At what biaxial strain in its plane does Ga5InTe5Se (single layer) have a film height of 5.69 Å, within 0.01 Å? This is determined by calculation, using CHGNet 0.3.0 in the chgnet package. The settings that can be calculated are 0, +0.75, +1.5 and +2.25 %. Values in between cannot be run.

The initial run was made at 0 % and gave 5.73 Å.

Because the first setting was at the edge of the range and its value was too high, the remaining settings all lie in one direction. +0.75 % follows and returns 5.69 Å.

The value falls within tolerance, which concludes the search after two runs.